Search among crystals that contain hafnium for a given bulk modulus

The question is which of 11 crystals that contain hafnium has a bulk modulus of 98.65 GPa, within 5.00 GPa. I calculate the bulk modulus with MACE-MPA-0 in MACE 0.3.16, one candidate at a time.

For each candidate, the volume per atom is known from earlier calculations:

```
candidate           volume per atom (Å³)
HfCdCu2O4 (C2/m)                   14.78
ZrHfNi8As4 (Cmmm)                  13.54
HfTi4Cr2N7 (R3m)                    9.71
BaSr2Hf3O9 (P-3m1)                 14.42
HfTaNi6 (P-6m2)                    12.62
HfCr3N4 (Pm-3m)                     9.73
Zr3Hf2N5 (I4/mmm)                  12.01
Mg2HfSiO6 (R3)                     10.26
Hf4MoN5 (R-3m)                     11.46
Hf2SiSnO8 (I-4m2)                  12.28
HfV2O6 (P-3m1)                      9.85
```

Earlier results for crystals that contain hafnium show that those with a larger volume per atom mostly have a lower bulk modulus. This relation guides the choice among the candidates.

The first calculation, for BaSr2Hf3O9, gives a bulk modulus of 162.06 GPa. Since the result is above the target, I picked a crystal with a larger volume per atom: HfCdCu2O4, at 14.78 Å³. It gives 101.17 GPa. That matches the target of 98.65 GPa, and the search ends after two runs.